Control of density in Co2PdPtSi4 (Pm) by share of Si replaced by Ge

At what share of Si replaced by Ge does the density of Co2PdPtSi4 (Pm) reach 8.73 g/cm³, within 0.08 g/cm³? Calculations with MACE-MPA-0 in MACE are used to answer this. Calculations are available only at 0, 25, 50, 75 and 100 %.

At 100 %, the first run yields 9.87 g/cm³. With the extreme setting already giving too high a value, only settings in one direction are left to test. Next is 50 %, with a result of 9.15 g/cm³. From a linear estimate through the last two points, the target lies at about 21 %. The run at the nearest available setting, 25 %, gives 8.73 g/cm³. This meets the target of 8.73 g/cm³ within the tolerance, and no further runs are needed.